### Finding the share of Mg replaced by Cd that gives MgZnSeS (P3m1) a prescribed mean nearest-neighbour distance

The question to be answered is at which share of Mg replaced by Cd the mean nearest-neighbour distance of MgZnSeS (P3m1) reaches 2.428 Å, within 0.001 Å. It is answered by calculations with r2SCAN+rVV10 in the unnamed plane-wave code. Calculations can be carried out at the following settings only: 0, 33.3, 66.7 and 100 %.

First, the calculation is carried out at 66.7 %. The result is 2.437 Å. A value above the target is obtained, and a second point is needed to see the trend. At 0 %, the result is 2.422 Å. A straight line through the last two runs reaches the target at about 27 %. The nearest available setting is 33.3 %, which gives 2.428 Å. This is within the tolerance, and the search is ended.

In the table that follows, the runs are reproduced in the sequence in which they were carried out.

| share replaced (%) | mean nearest-neighbour distance (Å) |
|---|---|
| 66.7 | 2.437 |
| 0 | 2.422 |
| 33.3 | 2.428 |